### Adjusting pressure to reach a chosen lattice parameter a in ZrRu (CsCl type)

Goal for ZrRu (CsCl type): find the pressure that gives a lattice parameter a of 3.2051 Å, to within 0.0050 Å. Runs are done in Quantum ESPRESSO at the PBEsol level. The available settings are 0, 5, 10 and 20 GPa, and no others can be run.

Run 1, at 0 GPa, yields 3.2306 Å.

Current value too high. As pressure usually shortens the lattice parameters, 10 GPa is the setting to try now. It gives 3.1816 Å.

A straight line through the last two runs reaches the target at about 5.2 GPa. The nearest available setting is 5 GPa, which gives 3.2050 Å.

Close enough to 3.2051 Å. Stopped after three runs.